I looked for the biaxial strain in the (11-20) plane that brings the minimum direct gap of Sr6Li2SbAsO12 (R-3) to 3.58 eV, within 0.02 eV, using RPBE+D3 in VASP and trying one setting after another. The crystal structures themselves had been relaxed beforehand with r2SCAN. The settings open to us are -1.6, -0.8, 0, +0.8 and +1.6 %, and no other values can be run.

The first run, at 0 %, gave 3.66 eV. The value was too high. A single run says nothing about the direction, so the second run went to −1.6 %, where the result was 3.80 eV. On a straight line through the previous two points the target falls at about +0.91 %. Taking the nearest setting, +0.8 %, gave 3.58 eV. Since this lies within the tolerance, the search was complete after three runs.